We're searching for the share of Al replaced by Ga that gives RbAlO2 (Fd-3m) a lattice parameter a of 8.41 Å, plus or minus 0.02 Å, by running SevenNet-0+D3(BJ) in SevenNet at several settings. The set of possible runs is limited to 0, 25, 50, 75 and 100 %.

The first run, at 75 %, gives 8.31 Å. The result is too low. To find out which direction helps, we make a second run at 50 %, which comes out at 8.22 Å.

That moved us the wrong way, so we try 100 %, on the other side, and get 8.40 Å. Since this is within the tolerance of the target value, there is no need for another run.

For reference, here is every run in the order it was made.

```
share replaced (%)  a (Å)
75                   8.31
50                   8.22
100                  8.40
```